Finding the pressure that gives Ba3Ti2SnO9 (P4/mmm) the wanted lattice parameter a

Question for this entry: at which pressure does the lattice parameter a of Ba3Ti2SnO9 (P4/mmm) come to 3.9780 Å (within 0.0060 Å)? I answer it with PBE runs in VASP. The settings open to me are 0, 4, 8 and 16 GPa, and nothing else.

Starting at 0 GPa, I get 4.0917 Å. The current value is too high, and pressure usually shortens the lattice parameters. That points me to 8 GPa, which came out at 4.0270 Å. Drawing a straight line through the last two points puts the target near 14.1 GPa. At 16 GPa, the nearest available, the result is 3.9745 Å. This is within tolerance, so the search ends after three runs.

I list every run so far below, in the order in which it was made.

| pressure (GPa) | a (Å) |
|---|---|
| 0 | 4.0917 |
| 8 | 4.0270 |
| 16 | 3.9745 |